Screening the density of states near the Fermi level of crystals that contain niobium

Among 13 crystals that contain niobium, we seek one whose density of states near the Fermi level is 0.21 states/eV per atom within 0.02 states/eV per atom, calculating candidates one by one with HSE06 in the unnamed plane-wave code. The calculations rest on structures relaxed earlier with r2SCAN. The mean atomic mass of each candidate is already known and listed below.

```
candidate           mean atomic mass (u)
NbW2Si6 (Fmmm)                      69.9
HfNbW2N4 (P3m1)                     86.9
NbVC2 (R-3m)                        42.0
Nb8In (I4/mmm)                      95.3
TaNbVN3 (P-6)                       61.1
NbNi3 (I4/mmm)                      67.2
ZrNb3Al2C2 (P3m1)                   56.0
TaNb4Mo5 (P4/mmm)                  103.2
NbPdSi (P-62m)                      75.8
ZrHf2NbN4 (P4/mmm)                  74.6
NbPtRu2 (P4/mmm)                   122.5
Nb3B2 (P4/mbm)                      60.1
ScNbC2 (R-3m)                       40.5
```

Earlier results for crystals that contain niobium show that those with a higher mean atomic mass mostly have a higher density of states near the Fermi level, and this guides the choice of candidates.

The search opens with TaNb4Mo5, at 0.58 states/eV per atom.

Since the result exceeds the target, the next choice is Nb3B2, whose mean atomic mass of 60.1 u is lower. It yields 0.22 states/eV per atom.

This is the crystal that matches 0.21 states/eV per atom, found after two runs.